# Which of the crystals of space group I-4 has the desired maximum zone-centre phonon frequency without LO shift?

One at a time, 9 crystals of space group I-4 are examined with PBEsol in CP2K 2026.2 to find a crystal whose maximum zone-centre phonon frequency without LO shift comes to 169 cm⁻¹, within 10 cm⁻¹.

The following table gives the mean nearest-neighbour distance for every candidate, taken from earlier calculations.

| candidate | mean nearest-neighbour distance (Å) |
|---|---|
| LiZnPTe4 | 2.5583 |
| LiZnPSe4 | 2.3184 |
| LiZnPS4 | 2.1536 |
| Ag2SnPbTe4 | 2.8331 |
| Ga4SbAs5 | 2.5175 |
| HfZnCu2Se4 | 2.4324 |
| AlGa4As5 | 2.4697 |
| CdAgAuSiS4 | 2.2904 |
| CdCuAgSiS4 | 2.2662 |

Earlier results for crystals of space group I-4 show that those with a larger mean nearest-neighbour distance mostly have a lower maximum zone-centre phonon frequency without LO shift, and this guides the choice among the candidates.

The first calculation, for HfZnCu2Se4, yields 236 cm⁻¹. The result exceeds the target, and the search turns to a larger mean nearest-neighbour distance. The choice is Ga4SbAs5, at 2.5175 Å, which yields 248 cm⁻¹. The result for Ga4SbAs5 moved away from the target, against the rule of thumb, so the mean nearest-neighbour distance is evidently not all that counts. The search continues. With the value above the target, LiZnPTe4 is chosen for its larger mean nearest-neighbour distance of 2.5583 Å. Its result is 342 cm⁻¹. Here the rule of thumb fails: LiZnPTe4 moves the result away from the target, showing that the mean nearest-neighbour distance does not tell the whole story. The search carries on. With the value above the target, Ag2SnPbTe4 is chosen for its larger mean nearest-neighbour distance of 2.8331 Å. Its result is 162 cm⁻¹. With this value close to 169 cm⁻¹, the search has found its crystal after four runs.